The minimum direct gap of GaIn2BN4 (Cm) should come to 1.34 eV, give or take 0.01 eV. We vary the pressure and compute the minimum direct gap with HSE06@PBE in GPAW. The relaxed structures come from PBE. The available settings are 0, 2, 4 and 6 GPa. No other settings can be run.

At 0 GPa, the first run gives 1.29 eV. After a first run at the end of the range that came out too low, only one direction is left. 4 GPa gives 1.38 eV.

A straight line through the last two runs reaches the target near 2.2 GPa. The closest available setting is 2 GPa, which gives 1.34 eV. That matches 1.34 eV within the tolerance, and the search is done.